At which biaxial strain in the (0001) plane does CaMg2Bi2 (P-3m1) reach a mean nearest-neighbour distance of 2.9777 Å, within 0.0010 Å? We answer this with PBEsol calculations in GPAW. Runs can only be done at -0.5, 0, +0.5 and +1 %.

Starting at 0 %, the calculation yields 2.9869 Å. So far the result is too high. Given that stretching a crystal usually moves its atoms apart, -0.5 % is the natural next step, and it gives 2.9775 Å. This lies within the tolerance of the target, so the search ends after two runs.